Which of the crystals of space group R3m has the wanted bulk modulus?

This search covers 12 crystals of space group R3m. The target is a bulk modulus of 58 GPa, within 1 GPa. We run PBEsol in VASP for one candidate at a time. Earlier calculations provide one more number per candidate, the mean nearest-neighbour distance. See the table.

```
candidate,mean nearest-neighbour distance (Å)
Mg2Cd2HgS5,2.485
Rb3KZnP2,2.864
MgHgS2,2.474
VCu3SeS3,2.240
MgZnTe2,2.671
AlTlAsP,2.443
Mg2AsCl,2.531
Zn4CdTe2Se3,2.509
Al3InSb3As,2.590
Al2GaIn2Sb5,2.692
NbAg3Te3S,2.522
ZrNbC,2.204
```

For crystals of space group R3m, earlier results show that a larger mean nearest-neighbour distance mostly goes with a lower bulk modulus. We use this to pick the next candidate.

1. The first candidate is Mg2AsCl. The calculation gives 29 GPa.
2. The result is too low, so we go to a smaller mean nearest-neighbour distance. The next candidate is AlTlAsP (mean nearest-neighbour distance 2.443 Å). We get 63 GPa.
3. A straight line through the last two results puts the target at a mean nearest-neighbour distance of about 2.456 Å. Of the crystals left, MgHgS2 comes nearest, with 2.474 Å. It gives 59 GPa.

This is the crystal we were looking for.